Searching crystals that contain aluminium for a given c-axis phonon-limited electron mobility at 300 K

Among 12 crystals that contain aluminium, we are looking for one with a c-axis phonon-limited electron mobility at 300 K of 170.0 cm²/(V s), within 20.0 cm²/(V s). We compute the c-axis phonon-limited electron mobility at 300 K for one crystal after another, using PBEsol in Quantum ESPRESSO 7.5. The mobility also draws on other calculations: HSE06 bands from VASP, and GGA electron–phonon couplings from Quantum ESPRESSO. We start from what earlier calculations tell us about the effective electron mass of each candidate:

| candidate | structure | electron mass (mₑ) |
|---|---|---|
| YScAl2N4 | R-3m | 0.328 |
| GaAlN2 | R-3m | 0.323 |
| Al2InN3 | P-3m1 | 0.357 |
| AlBAs2 | R3m | 0.321 |
| AlBP2 | P3m1 | 0.286 |
| Sc2AlInN4 | R3m | 0.428 |
| Al2InBN4 | P-42m | 0.271 |
| ScAlIn2N4 | R3m | 0.378 |
| AlGa2N3 | I-4m2 | 0.211 |
| AlBN2 | P-4m2 | 0.425 |
| AlB2PN2 | P3m1 | 0.397 |
| ScAl2GaN4 | P-42m | 0.311 |

Among crystals that contain aluminium, earlier results show that a larger effective electron mass mostly comes with a lower c-axis phonon-limited electron mobility at 300 K. This guides which candidate we try next.

The first candidate is AlBN2, which gives 434.8 cm²/(V s).

Too high. Sc2AlInN4, whose effective electron mass is 0.428 mₑ, is larger in effective electron mass and gives 173.3 cm²/(V s).

This is the crystal we were looking for, so the search ends here.